Our aim was to tune the biaxial strain in the (0001) plane until the density of La2O3 (P-3m1) came within 0.01 g/cm³ of 6.51 g/cm³. All runs were done in CP2K with PBE. Our choice was restricted to the settings we could actually run, which were -2.4, -1.6, -0.8 and 0 %.

The run at -2.4 % comes out at 6.56 g/cm³.

So far the value is too high. We know that stretching a crystal usually lowers its density, so the next step was -0.8 %, which gave 6.47 g/cm³.

The linear estimate from the last two runs is about -1.51 %. We used -1.6 %, the nearest available setting, which gives 6.51 g/cm³.

That is within the tolerance, so the search stops here.

All of the runs described so far are summarised in the table below, in the order in which they were made.

\begin{tabular}{lr}
\hline
strain (\%) & density (g/cm³) \\
\hline
-2.4 & 6.56 \\
-0.8 & 6.47 \\
-1.6 & 6.51 \\
\hline
\end{tabular}